For Fe5SiB2 (I4/mcm), the biaxial strain in the (001) plane is adjusted until the density comes to 7.103 g/cm³, within 0.008 g/cm³. The density is calculated with PBE in VASP. Runs are available only at -2.4, -1.6, -0.8 and 0 %.

The search starts at 0 %. The result is 6.994 g/cm³. So far the result is too low. Because stretching a crystal usually lowers its density, the search moved to -0.8 %. That run gave 7.050 g/cm³. A linear estimate from the last two runs puts the target near -1.56 %. The closest setting is -1.6 %, which gives 7.104 g/cm³. This value lies close enough to the target of 7.103 g/cm³. The search is complete.